### A target mean nearest-neighbour distance among crystals of four elements

Among 16 crystals of four elements, we look for one whose mean nearest-neighbour distance is 2.611 Å, allowing 0.030 Å. Each candidate's mean nearest-neighbour distance is calculated in turn using r2SCAN in VASP 6.6.1.

The table below gives the mean atomic mass of each candidate, which is already known.

```
candidate           mean atomic mass (u)
ZrHfGe2O8 (Pm)                      45.2
Li4ZrTiO6 (C2)                      21.9
ZrHf5CN5 (Cm)                       88.8
Li2AgPSe4 (I-42m)                   58.6
VInPb2O6 (P4/mmm)                   67.6
Al4Bi2SbAs (P-42m)                  90.3
CoPb2TeO6 (Fm-3m)                   69.7
SiGe2SnO8 (Pm)                      35.0
Si2Ge2SnC (I-4m2)                   55.4
Al5GaAs2P4 (Cm)                     39.9
ZrHfSn2S8 (C2/m)                    63.6
GaIn3Sb2As2 (Cm)                   100.9
Ca2TiSnO6 (Fm-3m)                   34.3
Hg7Te5SeS (Cm)                     153.8
Mg3ZnSe3S (Cm)                      50.9
Hf2Ni8AsP3 (Amm2)                   71.0
```

Among crystals of four elements, a higher mean atomic mass has mostly gone together with a larger mean nearest-neighbour distance in earlier results. This trend, which we apply only within crystals of four elements, guides our choice. The search starts with Hf2Ni8AsP3, for which the result is 2.292 Å. The value is too low. A higher mean atomic mass should help, so we take Al4Bi2SbAs, whose mean atomic mass is 90.3 u, and obtain 2.595 Å. This crystal satisfies the target of 2.611 Å, which ends the search.